We sought the share of Bi replaced by As at which the lattice parameter a of BaMg2Bi2 (P-3m1) reaches 8.4112 Å, within 0.0300 Å, using PET-OMAD-S calculations in UPET. The accessible settings are restricted to 0, 25, 50, 75 and 100 %.

We started at 75 % and obtained 7.9128 Å. Since one run alone gives no direction and the value was too low, a second run followed at 25 %. It yielded 8.2462 Å.

From the last two runs, a linear estimate puts the target at about 0 %. The run at the nearest setting, 0 %, yielded 8.4095 Å. This lies within the tolerance of the target value. No further runs are needed.